This page records a search among 14 crystals of three elements for a minimum direct gap of 0.842 eV, within 0.200 eV. Each candidate is calculated in turn with r2SCAN in VASP. The crystal structures had been relaxed with PBE before these calculations.

The candidates are listed with their known mean atomic mass.

```
candidate  structure  mean atomic mass (u)
KClO3           Pnma                 24.51
AgIO4          I-42m                 49.79
BaTiO3        C222_1                 46.64
Mg3ZnO4        Pm-3m                 25.29
Sn2SeS3         Ima2                 68.76
ScInO3          C2/m                 41.55
CsClO3        Pmn2_1                 43.27
MgZn7O8           Pm                 38.12
Ba2AgSb      Heusler                126.07
Zr4SeS7          R3m                 55.69
Ti2GeO6         C222                 29.37
Mg2AsCl          R3m                 39.75
Al3Sb2P        I-4m2                 59.24
Ca2HN          P-3m1                 23.79
```

Previous calculations on crystals of three elements mostly show a smaller minimum direct gap for those with a higher mean atomic mass. The search was guided accordingly.

For AgIO4, the first candidate, a minimum direct gap of 1.230 eV is calculated.

The result is above the target. Zr4SeS7, whose mean atomic mass is higher (55.69 u), is calculated next, and 0.676 eV is obtained.

With this, the sought crystal is found, and no further candidates were calculated.